## Finding a crystal with a chosen minimum direct gap among crystals that contain indium

Which of 10 crystals that contain indium has a minimum direct gap of 0.8 eV, within 0.1 eV? We calculate the minimum direct gap with LDA in SIESTA, one candidate at a time. Before these calculations, all structures were relaxed with PBEsol.

Here is the mean atomic mass of each candidate, known before the search begins.

```
candidate          mean atomic mass (u)
AlGa4InAs6 (Cm)                    72.5
ScIn3Cu4O8 (P2/m)                  48.2
InCuO2 (R-3m)                      52.6
InAlN2 (R3m)                       42.5
InP (zinc blende)                  72.9
Al3In2AsP4 (R3m)                   50.9
AlGaIn2As3P (Cm)                   72.8
Sc2AlInN4 (R-3m)                   36.0
YSc2In3N6 (Cm)                     50.6
Al3InN4 (P3m1)                     31.5
```

For crystals that contain indium, earlier results point to an opposite trend: a higher mean atomic mass mostly means a smaller minimum direct gap. That trend guides our choice.

1. First up is Al3In2AsP4. Its minimum direct gap is 1.7 eV.
2. Too high. The next candidate should have a higher mean atomic mass, so we pick InP, with 72.9 u, and get 0.6 eV.
3. Joining the last two results with a straight line points to a mean atomic mass of about 68.9 u. Among the remaining crystals, AlGa4InAs6 is closest with 72.5 u. It yields 0.4 eV.
4. The result for AlGa4InAs6 moved away from the target, against the rule of thumb, so mean atomic mass is not all that matters. The search goes on. We are too low, which points to a crystal with a lower mean atomic mass. With 52.6 u, InCuO2 fits, and it gives 0.7 eV.

So this crystal is the one we were searching for, and we can stop here.